**Worked example: finding the strain along [100] under uniaxial stress at which TiWO4 (Cmmm) reaches a chosen density**

Here is a search problem. For TiWO4 (Cmmm), at which strain along [100] under uniaxial stress does the density come to 7.551 g/cm³ within 0.010 g/cm³? The runs use PET-OMAD-S in UPET 0.3.1. For this exercise, a calculation can be done at 0, +1.5, +3 and +4.5 %, but not in between or beyond these values.

As a starting point we take 0 %, which gives 7.624 g/cm³. With the result too high, we use a piece of physics: stretching a crystal usually lowers its density. That puts the next setting at +3 %, and the calculation gives 7.481 g/cm³. A straight line through the last two runs reaches the target at about +1.5 %. The nearest available setting is +1.5 %, and it gives 7.552 g/cm³. This meets the target of 7.551 g/cm³ within the tolerance, which took three runs in all.